Here the question is at which share of Te replaced by S the mean nearest-neighbour distance of Zn4Te3Se (R3m) comes to 2.5699 Å (within 0.0100 Å). Calculations with Stillinger-Weber in LAMMPS 22 Jul 2025 provide the answer. Runs are available at 0, 16.7, 50, 83.3 and 100 % and at no other settings.

Beginning at 50 %, we find 2.4462 Å. The value lies below the target. With only one point we cannot tell the direction, so we tried 16.7 % next and obtained 2.5038 Å. We are closer now but not there yet, so we went on to 0 % and found 2.5676 Å. That result lies within the tolerance, and no further runs were needed. The search took three runs in total.